### Screening crystals that contain potassium for a prescribed band gap

Which of the 11 crystals that contain potassium has a band gap of 7.6 eV? A result within 0.2 eV is accepted, and the band gap is obtained for each candidate separately from PBEsol calculations in FLEUR MaX-R8.1. The crystal structures had been relaxed with r2SCAN before these calculations were made. For all candidates, the mean atomic mass is known in advance. The values are as follows.

```
candidate	structure	mean atomic mass (u)
K2SiF6	Fm-3m	24
KTaO3	Cmmm	54
K2Y2S3O	Pm	46
K3Sb	Fm-3m	60
KZnF3	cubic perovskite	32
KNaNiF6	F-43m	26
KSnSb	P6_3mc	93
Rb2KInF6	Fm-3m	44
K3NaCuCl6	R-3m	38
KPb3	R-3m	165
KBaTiNbO6	F-43m	41
```

The selection is guided by earlier results for crystals that contain potassium, in which a higher mean atomic mass mostly accompanies a smaller band gap.

KPb3 is calculated first. The result is 0.0 eV. A value below the target calls for a crystal with a lower mean atomic mass. The choice falls on K3NaCuCl6 (38 u), which yields 0.0 eV. This is too low, so a crystal with a lower mean atomic mass is taken next: K2SiF6, whose mean atomic mass is 24 u. It gives 7.6 eV. Since the target of 7.6 eV is met within the tolerance, this crystal is taken as the answer.